## Finding the strain along [100] under uniaxial stress at which Ga2O3 (C2/m) reaches a given band gap

At which strain along [100] under uniaxial stress does the band gap of Ga2O3 (C2/m) come to 2.174 eV, to within 0.008 eV? We answer this question with PBEsol calculations in VASP. Only the settings 0, +1.2, +2.4 and +3.6 % may be used for runs. Intermediate values are not accessible.

We begin at 0 %, which yields 2.207 eV.

The first run was made at the extreme setting, and the value obtained is too high. Only settings on one side remain, so +1.2 % is taken next. It gives 2.171 eV. The result is within the tolerance, so the target of 2.174 eV is met and no further runs are needed.